For SnSiO4 (Pmn2_1), the minimum direct gap depends on the biaxial strain in the (100) plane. Runs with PBEsol in VASP 6.6.1 are used to find where it equals 2.10 eV, within 0.02 eV. Only the settings -0.75, 0, +0.75 and +1.5 % can be computed.

The search starts at +0.75 %, where the value is 1.87 eV.

The value falls short of the target. To learn the direction, we try -0.75 %, which gives 2.10 eV. This value is close enough to the target of 2.10 eV. No further run is needed.